Among 13 crystals of four elements, which has a minimum direct gap of 2.690 eV, within 0.100 eV? To find out, we calculated the minimum direct gap of one candidate at a time with PBEsol in the unnamed plane-wave code.

Below, the candidates are listed together with their formation energy from earlier calculations.

| candidate | structure | formation energy (eV/atom) |
|---|---|---|
| MgZnHgTe3 | P3m1 | -0.43 |
| TaNbH2O6 | R-3 | -2.03 |
| ScGa2InO6 | R3 | -2.24 |
| KLaHf2O6 | Amm2 | -3.31 |
| YSc2Ga2N5 | I-4m2 | -1.15 |
| Li2In2SeS3 | C2 | -0.93 |
| Ag5S4NCl2 | Amm2 | 0.02 |
| Ca2ZrTiO6 | I4/m | -3.27 |
| AlGa4InN6 | R3 | -0.61 |
| AlGa2In3N6 | P3m1 | -0.34 |
| Sr2ZrTiO6 | Fm-3m | -3.29 |
| LaHfNO2 | Imma | -2.85 |
| AlCd2AgSe4 | I-42m | -0.57 |

For crystals of four elements, earlier results indicate that the minimum direct gap is mostly smaller where the formation energy is higher. The choice of candidates follows this trend. We started with Li2In2SeS3, which gives 1.964 eV. This is too low, so the next candidate should have a lower formation energy. We chose TaNbH2O6, with a formation energy of -2.03 eV/atom, which gives 2.659 eV. With this result, the crystal is identified after two runs.